Reaching a target density in VWSi2Ge2 (P4/mmm) by varying the biaxial strain in the (001) plane

Goal: a density of 8.432 g/cm³ for VWSi2Ge2 (P4/mmm), within 0.030 g/cm³, by choosing the biaxial strain in the (001) plane. Method: r2SCAN, run in VASP. Only the settings -2, -1, 0, +1 and +2 % are open to us.

We begin at 0 %. The result is 8.708 g/cm³. At this point the value is too high. A known fact helps here: stretching a crystal usually lowers its density. It points the search toward +1 %. The value for +1 % is 8.571 g/cm³. The last two runs define a straight line. That line hits the target at roughly +2.0 %. The run at +2 %, the nearest setting, gives 8.435 g/cm³. The target was 8.432 g/cm³. This result lies within the tolerance, so we stop after three runs.

The table lists every run described above, in the order in which it was made.

| strain (%) | density (g/cm³) |
|---|---|
| 0 | 8.708 |
| 1 | 8.571 |
| 2 | 8.435 |